The target is a lattice parameter b of 17.28 Å for Ba2SrTi3O9 (Cmmm), within 0.04 Å, and the setting to find is the share of Ti replaced by Hf. The runs used PBEsol in SIESTA. We can only run the calculations at 0, 33.3, 66.7 and 100 %.

Run one, at 33.3 %: 17.00 Å. This is below the target, and the direction is not yet known. A second run at 66.7 % gives 17.26 Å. The result is within the tolerance. The search is finished after two runs.